## Search among films that contain phosphorus for a target work function

The task is to pick out, from 11 films that contain phosphorus, a crystal whose work function is 4.619 eV within 0.030 eV. Candidates are run one after another with PBEsol in the unnamed code. Earlier calculations already give the mean nearest-neighbour distance of every candidate. Listed below.

| candidate | crystal structure | film | mean nearest-neighbour distance (Å) |
|---|---|---|---|
| Ge2As3P5(11-20) | – | 9 Å, Ge at the surface | 2.388 |
| LaIrP(110) | I4_1md | 7.3 Å | 2.520 |
| YP(001) | rock salt | 16.8 Å | 2.773 |
| WP2(010) | Cmc2_1 | 5.6 Å | 2.299 |
| Nb2As3P(010) | – | 8 Å, As at the surface | 2.523 |
| MnCo2WP2(100) | Pmn2_1 | 7.1 Å | 2.247 |
| CdGeAsP(11-20) | R3m | 6.1 Å | 2.411 |
| Ta2BP(11-20) | R-3m | 6.7 Å | 2.260 |
| Ta2AsP(11-20) | – | 10 Å, As at the surface | 2.503 |
| TaWMoP3(010) | Amm2 | 6.5 Å | 2.449 |
| Ta2Mo2AsP3(010) | Cm | 5.0 Å | 2.420 |

In earlier results for films that contain phosphorus, a smaller work function was mostly found together with a larger mean nearest-neighbour distance. This steers the choice.

First candidate: MnCo2WP2(100), work function 4.848 eV.

Too high, so next a crystal with a larger mean nearest-neighbour distance: WP2(010) (mean nearest-neighbour distance 2.299 Å), which gives 5.056 eV.

The result for WP2(010) moved away from the target, against the rule of thumb, so mean nearest-neighbour distance is not all that counts. Carrying on. Since the last result is too high, tried TaWMoP3(010) (a larger mean nearest-neighbour distance, 2.449 Å) and got 4.550 eV.

From a linear estimate the target should lie at a mean nearest-neighbour distance of about 2.429 Å. The nearest candidate still untried is Ta2Mo2AsP3(010), at 2.420 Å, which gives 4.620 eV.

This crystal meets the target of 4.619 eV. Search ended after four runs.